Finding the shear strain between [010] and [001] that gives NaCrO2 (C2/m) the wanted mean nearest-neighbour distance

This entry searches for the shear strain between [010] and [001] at which the mean nearest-neighbour distance of NaCrO2 (C2/m) is 2.1234 Å, allowing 0.0006 Å. MACE-MPA-0+D3(BJ) calculations in MACE supply the values. The setup allows runs at 0, +1.12, +2.25 and +3.38 %, with no settings in between or beyond these.

First run: at 0 %, the value is 2.1274 Å.

The starting point was the extreme setting, and the value it produced was too high. Because no setting lies further out, the remaining candidates are all on one side. Running +1.12 % gives 2.1235 Å. The result is within the tolerance, so no further runs are needed. The search took two runs in total.